### Search of crystals that contain indium for a set value of elastic constant C44

The aim is to find which of 11 crystals that contain indium has an elastic constant C44 of 40.24 GPa, to within 3.00 GPa. The elastic constant C44 is calculated with LDA in SIESTA, one candidate at a time. Previous calculations give the mean nearest-neighbour distance for each of the candidates. These values are set out in the table that follows.

| candidate | structure | mean nearest-neighbour distance (Å) |
|---|---|---|
| AlIn2P3 | I-4m2 | 2.453 |
| GaInSb2 | P4/mmm | 2.929 |
| GaInTeSe | P-6m2 | 2.591 |
| InBP2 | P-4m2 | 2.160 |
| AlIn2N3 | I-4m2 | 2.026 |
| InAgSe2 | I-42d | 2.597 |
| In2AsP | R3m | 2.560 |
| In3Cu2 | P-3m1 | 2.681 |
| GaInN2 | P-4m2 | 2.005 |
| AlIn2As3 | I-4m2 | 2.542 |
| GaInBiAs | R3m | 2.564 |

For crystals that contain indium, previous results indicate that the mean nearest-neighbour distance and the elastic constant C44 tend to move in opposite directions, a larger mean nearest-neighbour distance mostly accompanying a lower elastic constant C44. The next candidate is chosen with this in mind.

The first candidate is GaInTeSe, with an elastic constant C44 of 10.99 GPa.

That falls short, so the next candidate is AlIn2P3, with a smaller mean nearest-neighbour distance of 2.453 Å. The calculation gives 49.36 GPa.

A straight line through the last two results puts the target at a mean nearest-neighbour distance of about 2.486 Å. Of the candidates left, AlIn2As3 comes closest (2.542 Å), and it gives 42.09 GPa.

This crystal matches the target within the tolerance and is the one sought.